**Screening crystals of space group P-43m for a target density**

The aim was to identify, among 10 crystals of space group P-43m, a crystal whose density is 3.9 g/cm³ to within 0.1 g/cm³, with each candidate calculated in turn by PBEsol in GPAW. The mean atomic mass of each candidate, which was already known, is listed in the following table.

| candidate | mean atomic mass (u) |
|---|---|
| Al3InP4 | 40 |
| Mn3ZnTe4 | 93 |
| Cd3HgTe4 | 131 |
| LiAg3I4 | 105 |
| Zn4S3O | 47 |
| Hg4Se3S | 134 |
| TaAg3Se4 | 103 |
| Cu4SO | 50 |
| Si3GeC4 | 26 |
| Cd4TeS3 | 84 |

Earlier results for crystals of space group P-43m show that those with a higher mean atomic mass mostly have a higher density. This guides the choice among the candidates.

We began with Hg4Se3S, whose density comes out as 7.9 g/cm³. The value lies above the target, and the next candidate, Si3GeC4, has a lower mean atomic mass of 26 u. It yields 3.9 g/cm³. With this result, the search has found the crystal it was looking for, after two runs.